Using MACE-MPA-0 in MACE 0.3.16, we calculate the formation energy of 14 crystals that contain zinc one by one until one reaches −2.5201 eV/atom, within 0.0900 eV/atom.

Earlier calculations give the volume per atom for every candidate, as listed below.

```
candidate	structure	volume per atom (Å³)
Zn2SeS	R-3m	17.920
ZnPd	P4/mmm	14.465
ZrZn2SiO6	R3	10.484
ZnCdSn4O10	Amm2	14.099
Ca2MgZn2O5	R3m	14.681
Mg2Zn3CdO6	Pm	10.583
Mg2ZnCdO4	P4mm	11.104
Zn5CdSe3S3	P3m1	22.960
ZnAlSbSe	R3m	27.005
SrHfZnCd3Sb4	Pm	26.848
TiZnO3	R3c	10.663
MgZn3Te4	Pmm2	31.027
TiZn2Pd	Heusler	14.794
Mg5ZnO6	Cm	11.338
```

To choose among the candidates, we use what earlier results for crystals that contain zinc show: a larger volume per atom mostly comes with a higher formation energy. The first calculation, for Ca2MgZn2O5, gives a formation energy of −2.2619 eV/atom. That is too high, so the next candidate has a smaller volume per atom: Mg5ZnO6, with 11.338 Å³. It gives −2.5783 eV/atom. With this result the search is complete, and this is the crystal that was looked for.